A beginner's guide to choosing among crystals that contain hydrogen by band gap

The task is to pick, from 8 crystals that contain hydrogen, the one whose band gap is 4.3 eV within 0.1 eV. We work through the candidates one by one, using r2SCAN+D3(BJ) in GPAW.

From earlier calculations, we already know the volume per atom of each candidate. They are listed here.

```
candidate           volume per atom (Å³)
K3NaH4 (Pm-3m)                    19.947
PbH9C3I (P2_1/m)                  12.864
K2CdH2Br2 (P4/mmm)                24.834
LiH (rock salt)                    7.801
KNaH2 (P4/mmm)                    17.981
Na2HF (P4/mmm)                    12.539
KNa3H4 (Pm-3m)                    15.832
Zn2PH (P-6m2)                     15.707
```

Earlier results for crystals that contain hydrogen show that those with a larger volume per atom mostly have a smaller band gap. We can use this to guide our choice.

1. Our first calculation is for K3NaH4, with a result of 2.7 eV.
2. The result is below the target. Following the rule of thumb, we move to a smaller volume per atom and choose Zn2PH (15.707 Å³), which gives 0.0 eV.
3. This is a reminder that a rule of thumb can fail: Zn2PH took us further from the target. The volume per atom is not the only factor, so we keep searching. To bring the value up toward the target, we try Na2HF, with a smaller volume per atom of 12.539 Å³. The result is 4.3 eV.

This is within the tolerance of the target, so this crystal is the one we were looking for.